Among 14 crystals of three elements, one with a band gap of 1.6 eV (tolerance 0.1 eV) is sought. Candidates are calculated one by one using PBE in ABINIT 10.8.3.

Table of formation energies for all candidates, taken from earlier calculations:

```
candidate         structure  formation energy (eV/atom)
CsBaI3     cubic perovskite                      -1.800
CuAg2Sn             Heusler                       0.111
BiFeO3     cubic perovskite                      -1.028
Sc3B5N8                  C2                      -1.111
Ga3SbP2                Imm2                      -0.299
Zr2N2O               I4/mmm                      -2.122
Li6MoO6                 R-3                      -2.002
Ga4BiSb3              P-4m2                      -0.114
Sc6InN7                C2/m                      -1.594
TaNbO5               Pmc2_1                      -2.696
GeSnS2               P4/mmm                      -0.272
LiTaO3                 C2/c                      -2.666
BaLiAs                P-6m2                      -0.969
ZrSi5N8                R-3m                      -0.802
```

Among crystals of three elements, a higher formation energy has mostly gone with a smaller band gap in earlier results, and the search uses this to choose the next candidate.

GeSnS2 is calculated first and gives 0.0 eV. The result is too low. Sc3B5N8, with a lower formation energy (-1.111 eV/atom), follows and gives 2.5 eV. Linear estimate from the last two points: formation energy about -0.809 eV/atom. The closest remaining candidate is ZrSi5N8, at -0.802 eV/atom, which yields 1.6 eV. This crystal meets the target, and no further candidates need to be checked.